**Tuning the band gap of P3N5 (Imm2) by biaxial strain in the (001) plane**

Target: a band gap of 4.158 eV for P3N5 (Imm2), within 0.005 eV. Setting varied: biaxial strain in the (001) plane. Method: HSE06@PBE in GPAW. Before these calculations, all structures had been relaxed with LDA. For this question, the choice is limited to -3.6, -2.4, -1.2 and 0 %, since those are the only settings at which runs are possible.

The first run, at -1.2 %, gives 4.144 eV. This falls short of the target, but the direction of change is not yet known. A run at -2.4 % gives 4.099 eV. Wrong direction. The next run is on the other side, at 0 %, and yields 4.171 eV. This search finds no acceptable setting. The results for the adjacent settings -1.2 % and 0 % lie on either side of 4.158 eV, and both fall outside the tolerance. 0 % is closer, with 4.171 eV. By linear interpolation, the target corresponds to roughly -0.6 %.